This search determines the pressure that brings the volume per atom of InN (wurtzite) to 14.158 Å³ (tolerance 0.080 Å³). Each run is a PBEsol calculation in VASP. Runs are available only at 0, 5, 10, 15 and 20 GPa.

The first run, at 20 GPa, gives 13.825 Å³. Because pressure lowers the volume per atom, a value that is too low calls for a move toward 15 GPa. That run gives 14.159 Å³. The value falls inside the tolerance, and the search ends here.